The target is a band gap of 2.265 eV, with a tolerance of 0.050 eV. There are 12 crystals that contain cadmium to choose from. We calculate them one at a time, with HSE06@PBE in GPAW 26.7.0. Keep in mind how the structures were prepared. They were relaxed earlier with PBEsol. Before starting, look at the mean atomic mass. The table gives it for all candidates.

| candidate | structure | mean atomic mass (u) |
|---|---|---|
| Zn2CdO3 | P6_3mc | 48.53 |
| ZnCd3S4 | Cm | 66.36 |
| Mg3Zn2CdSe6 | P3m1 | 65.83 |
| Cd3TeSeS | Imm2 | 95.98 |
| CdSnO3 | R3c | 55.82 |
| MgCd2S3 | Pmn2_1 | 57.55 |
| Zn2CdTe3 | P3m1 | 104.33 |
| Cd6Te2SeS3 | Cm | 92.07 |
| BaSrCd4As4 | C2/m | 97.43 |
| CdAgPO4 | Cmcm | 45.04 |
| MgCd2SeS2 | Imm2 | 65.37 |
| MgAlGa3CdS8 | R3m | 44.95 |

Earlier work on crystals that contain cadmium gives us a hint. If the mean atomic mass is higher, the band gap is mostly smaller. We follow this hint when choosing. The first candidate is BaSrCd4As4. Its band gap comes out as 0.849 eV. The target is higher than this. We move to a crystal with a lower mean atomic mass. That is CdAgPO4, at 45.04 u. The result is 2.725 eV. By a straight line through the last two points, the target lies near 57.89 u in mean atomic mass. MgCd2S3 (57.55 u) is nearest and gives 2.514 eV. A linear estimate from the last two results places the target near a mean atomic mass of 72.31 u. The closest remaining candidate is ZnCd3S4, at 66.36 u, giving 2.292 eV. This crystal is the one we wanted. The search ends after four runs.